Finding the biaxial strain in the (11-20) plane at which GaAs (wurtzite) attains a chosen volume per atom

At what biaxial strain in the (11-20) plane does GaAs (wurtzite) reach a volume per atom of 23.0 Å³, within 0.1 Å³? I addressed this with a series of LDA calculations in SIESTA. Calculations can be carried out only at the following settings: -3, -1.5, 0, +1.5 and +3 %.

I began at 0 % and obtained 22.5 Å³.

It is known that stretching a crystal usually gives it more volume. As my value so far was too low, I moved to +1.5 %, where the calculation gave 23.0 Å³. This is close enough to 23.0 Å³ to fall within the tolerance, so no further runs were needed.